Matching a prescribed defect formation energy within a set of point defects in crystals that contain titanium

Among 10 point defects in crystals that contain titanium, the aim is to find one with a defect formation energy of 6.051 eV, within 0.300 eV, calculating one candidate at a time with r2SCAN in VASP.

For each candidate, the outward shift of the neighbours is already known from earlier calculations and is given in the following table.

```
candidate	crystal structure	defect	mean outward shift of neighbours (Å)
Ti3NbC2	Imm2	Nb vacancy, cell of 23 atoms	0.04
HfTiC2	P4/mmm	Ti vacancy, cell of 31 atoms	0.14
TiTaNbC3	I4mm	Ti-on-Nb antisite, cell of 30 atoms	-0.02
TiTaSi4	F222	Si vacancy (14-fold site), cell of 35 atoms	-0.04
HfTiNb2Si4	R3m	Si vacancy (next to 3 Hf and 3 Ti), cell of 31 atoms	0.04
Ti5NbRu6	I4/mmm	Ti-on-Ru antisite (next to 2 Nb and 6 Ti), cell of 24 atoms	0.01
TiSi2GeO8	Immm	O vacancy (next to 2 Si and 1 Ti), cell of 35 atoms	0.29
HfTi3O8	Cm	O vacancy (site 3 of 8), cell of 35 atoms	0.08
ZrHfTi2O8	P2	Zr-on-Ti antisite (site 2 of 2), cell of 24 atoms	0.09
TiZn2O4	P4_322	Zn vacancy (6-fold site), cell of 27 atoms	0.12
```

For point defects in crystals that contain titanium, earlier results indicate that a larger outward shift of the neighbours usually comes with a higher defect formation energy. The search uses this as a guide. First, the Si vacancy in TiTaSi4 is calculated, giving a defect formation energy of 2.123 eV. Next comes the O vacancy in HfTi3O8, chosen for its larger outward shift of the neighbours of 0.08 Å because the last result was too low, and it yields 5.498 eV. According to a linear estimate from the last two results, the target lies at an outward shift of the neighbours of about 0.10 Å. Among those left, the Zr-on-Ti antisite in ZrHfTi2O8 is nearest (0.09 Å) and gives -1.210 eV. The result for the Zr-on-Ti antisite in ZrHfTi2O8 moved away from the target, against the rule of thumb, so outward shift of the neighbours is not all that counts. The search continues. To bring the value up, the next candidate is the O vacancy in TiSi2GeO8, whose outward shift of the neighbours is larger at 0.29 Å. The result is 6.158 eV. Since the result is close enough to the target of 6.051 eV, this is the crystal sought, found after four runs.